Which of 12 crystals of space group P-6m2 has a density of 4.341 g/cm³, within 0.400 g/cm³? The density is calculated with PET-OMat-S in UPET, one candidate at a time. Candidates and their mean atomic masses, known in advance:

| candidate | mean atomic mass (u) |
|---|---|
| TaNb4N5 | 62.26 |
| V3Mn3SnPb | 80.44 |
| La2Co2I | 104.52 |
| Sc4AlGeC2 | 37.93 |
| Ta2WN3 | 97.96 |
| Co2PdPtGe2 | 94.10 |
| LuSc2AlO6 | 38.79 |
| MgZrCu2O4 | 38.33 |
| Pd2Ir2SiGe | 116.33 |
| TaCr5N6 | 43.75 |
| Co3Cu | 60.09 |
| CoNiPd2 | 82.62 |

Among crystals of space group P-6m2, earlier results indicate that a higher mean atomic mass mostly goes with a higher density. The choice of candidates was guided by this.

1. For TaCr5N6, taken first, the density is found to be 8.439 g/cm³.
2. This is too high, so a crystal with a lower mean atomic mass is taken next: Sc4AlGeC2, with 37.93 u. It gives 3.632 g/cm³.
3. By the linear estimate, the mean atomic mass should be about 38.79 u. Nearest among the remaining crystals: LuSc2AlO6, 38.79 u, giving 5.284 g/cm³.
4. Since the result is too high, MgZrCu2O4 follows, its mean atomic mass being lower at 38.33 u. It gives 5.099 g/cm³.

End of search, target 4.341 g/cm³. The mean atomic mass of the wanted crystal is placed between 37.93 u and 38.33 u by the results so far and by the guiding rule. None of the remaining candidates has a mean atomic mass in this interval. Of the crystals computed, Sc4AlGeC2 came closest, with 3.632 g/cm³.